The biaxial strain in its plane required for BiSbS3 (single layer) to have a film height of 6.50 Å, within a tolerance of 0.01 Å, is found through a series of PBE calculations in GPAW 26.7.0. Calculations are available only at the settings -1.6, -0.8, 0, +0.8 and +1.6 %.

The opening run is made at 0 % and gives 6.58 Å. The value is above the target, but one result cannot show how the setting should change. A second run at −1.6 % gives 6.69 Å. Following a straight line through the two latest results leads to about +1.16 %. The nearest setting, +0.8 %, produces 6.52 Å. The last step did not go far enough, so +1.6 % follows, with a result of 6.47 Å. Between the neighbouring settings +0.8 % and +1.6 % the result passes the target of 6.50 Å, yet neither value is within the tolerance. The best available approximation is +0.8 %, which gives 6.52 Å. Linear interpolation places the target at roughly +1.12 %.